Among 9 carbon vacancies, I look for one with a defect formation energy of 1.439 eV, allowing 0.100 eV either way. Each candidate is calculated separately with PBE in Quantum ESPRESSO 7.5. The following table lists the maximum shift of a host atom for every candidate, as known from earlier calculations.

<table>
<tr><th>candidate</th><th>crystal structure</th><th>defect</th><th>max. shift of a host atom (Å)</th></tr>
<tr><td>TiVCN</td><td>R3m</td><td>C vacancy, cell of 27 atoms</td><td>0.168</td></tr>
<tr><td>ZrHf2CN2</td><td>I4/mmm</td><td>C vacancy, cell of 29 atoms</td><td>0.112</td></tr>
<tr><td>Zr4CN3</td><td>R-3m</td><td>C vacancy, cell of 31 atoms</td><td>0.076</td></tr>
<tr><td>In2CS</td><td>R3m</td><td>C vacancy, cell of 27 atoms</td><td>0.733</td></tr>
<tr><td>ZrTa2C3</td><td>P-3m1</td><td>C vacancy (next to 3 Ta and 3 Zr), cell of 23 atoms</td><td>0.078</td></tr>
<tr><td>Nb2C</td><td>CdI2 type</td><td>C vacancy, cell of 26 atoms</td><td>0.062</td></tr>
<tr><td>In2CO</td><td>P3m1</td><td>C vacancy, cell of 35 atoms</td><td>0.272</td></tr>
<tr><td>Si3Pb2C5</td><td>C2</td><td>C vacancy (site 3 of 3), cell of 29 atoms</td><td>0.263</td></tr>
<tr><td>TiSiC2</td><td>P3m1</td><td>C vacancy (site 1 of 8), cell of 47 atoms</td><td>0.088</td></tr>
</table>

Earlier results on carbon vacancies link a larger maximum shift of a host atom to a lower defect formation energy in most cases, and I rely on that when picking candidates.

The first candidate is the C vacancy in TiSiC2. Its defect formation energy comes out as 1.030 eV.

That is too low, so I turn to a crystal with a smaller maximum shift of a host atom: the C vacancy in Nb2C, whose maximum shift of a host atom is 0.062 Å. It gives 2.721 eV.

That is too high, so I turn to a crystal with a larger maximum shift of a host atom: the C vacancy in ZrTa2C3, whose maximum shift of a host atom is 0.078 Å. It gives 1.056 eV.

To bring the value up, I go to a crystal with a smaller maximum shift of a host atom: the C vacancy in Zr4CN3 (0.076 Å). It gives 1.706 eV.

The search ends without a match. The rule that guided it, together with the results so far, places the wanted maximum shift of a host atom between 0.076 Å and 0.078 Å, and I have no untried candidate in that interval. Of the crystals I computed, the C vacancy in Zr4CN3 came closest at 1.706 eV.